**A search by band gap among crystals that contain aluminium**

Calculations with r2SCAN+rVV10 in VASP, one candidate at a time, should find which of 11 crystals that contain aluminium has a band gap of 0.92 eV within 0.20 eV. We use crystal structures that r2SCAN relaxed beforehand. The following table shows the mean atomic mass, known in advance for every candidate.

```
candidate   structure  mean atomic mass (u)
ZrAl3          I4/mmm                 43.04
ZrHfAl4C5         R3m                 39.79
Al3In5N8         P3m1                 47.94
ScAl3N4          P3m1                 22.74
TiAlRu           Amm2                 58.64
La2ScAlO6        C2/m                 44.58
LaScAl2O6       P-3m1                 33.38
ZrAl3      Cu3Au type                 43.04
Al2O3          Cmc2_1                 20.39
Al3GaO6            R3                 24.67
Al2CO            R-3m                 20.49
```

To choose among the candidates, the search uses what earlier results show for crystals that contain aluminium, namely that a higher mean atomic mass mostly comes with a smaller band gap.

The search starts with Al2CO, whose band gap comes out as 1.19 eV. Too high, so we pick a crystal with a higher mean atomic mass, namely ScAl3N4 at 22.74 u. It yields 3.35 eV. Here the rule of thumb fails: ScAl3N4 moves away from the target, which shows that the mean atomic mass is only part of the picture. Since the value is too high, we choose LaScAl2O6, with a higher mean atomic mass of 33.38 u. The calculation gives 3.97 eV. With LaScAl2O6, the result departs from the target despite the rule of thumb, so the mean atomic mass alone does not settle it. A higher mean atomic mass should bring the value down, so we try Al3In5N8 (47.94 u) and find 0.86 eV. So the search ends here, with the crystal it looks for.